BiSbTe3 (R3m), volume per atom. Want 27.328 Å³, within 0.300 Å³. Will scan share of Te replaced by Se. PBE+D3(BJ) calculations in VASP. Settings are limited to 0, 16.7, 50, 83.3 and 100 %. Other values cannot be run.

Initial setting 16.7 %. Got 31.703 Å³.

Value too high so far. Direction unknown, so tried 0 %. Got 32.565 Å³.

Direction was wrong. Other side, 50 %, gives 29.962 Å³.

Good direction. Not enough. Tried 83.3 %: 28.143 Å³.

From a straight line through the last two results: about 98 %. Nearest setting, 100 %, gives 27.193 Å³.

This meets the target of 27.328 Å³. Done after five runs.